# Solution: choosing one of the crystals that contain beryllium by its density

The task is to pick from 9 crystals that contain beryllium one whose density is 4.1 g/cm³, to within 0.1 g/cm³. I run revPBE calculations in SIESTA for one candidate after another. I use the known mean atomic mass of the candidates, given in the following table.

\begin{tabular}{lrr}
\hline
candidate & structure & mean atomic mass (u) \\
\hline
ZnBeSe2 & P3m1 & 58.1 \\
La2BeSnO6 & R-3 & 50.2 \\
BeTe & zinc blende & 68.3 \\
BeTe & wurtzite & 68.3 \\
BeCd2HgS4 & Pm & 70.3 \\
ZnBeCd2Se4 & Pm & 76.9 \\
BeSe & wurtzite & 44.0 \\
BeSe & zinc blende & 44.0 \\
BeCd2HgSe4 & Pm & 93.8 \\
\hline
\end{tabular}

Among crystals that contain beryllium, a higher mean atomic mass has mostly gone with a higher density in earlier results, and this guides my choice. I start with La2BeSnO6, whose density comes out as 6.7 g/cm³. To bring the value down I need a lower mean atomic mass, so I calculate BeSe (wurtzite) (44.0 u) and find 4.1 g/cm³. With this I have found the crystal for the target of 4.1 g/cm³ after two runs.